For BaF2 (fluorite), the lattice parameter a depends on the pressure. Runs with LAK in VASP are used to find where it equals 6.08 Å, within 0.01 Å. The available runs are limited to 0, 2.5, 5, 7.5 and 10 GPa.

At 0 GPa, the calculation yields 6.22 Å. The current value is too high. Since pressure usually shortens the lattice parameters, the setting should move accordingly. The next run uses 5 GPa. Its value is 6.08 Å. This meets the target of 6.08 Å within the tolerance. The search stops after two runs.